Biaxial strain in the (001) plane as a control of the minimum direct gap in SiCO4 (P2_1)

At which biaxial strain in the (001) plane does the minimum direct gap of SiCO4 (P2_1) come to 8.51 eV, within 0.01 eV? We answer this with HSE06@PBE calculations in GPAW. Prior to these calculations, the structures were relaxed with PBEsol. Calculations are available only at -2.4, -1.2, 0, +1.2 and +2.4 %.

The first run, at +1.2 %, gives 8.42 eV. With the value too low and only one point available, the direction is unclear. A second run at -1.2 % gives 8.52 eV. The result meets the target of 8.51 eV within the tolerance, ending the search after two runs.